At which biaxial strain in the (001) plane does the volume per atom of W3MoO12 (I4mm) come to 13.794 Å³, within 0.010 Å³? This was determined from PET-OMAD-S calculations in UPET 0.3.1. The available settings are limited to -3, -2, -1 and 0 %.

Starting at 0 %, the result is 13.924 Å³. The value so far is too high. Since stretching a crystal usually gives it more volume, the next run uses -1 %, which gives 13.796 Å³. With this, the tolerance is satisfied and the search was stopped.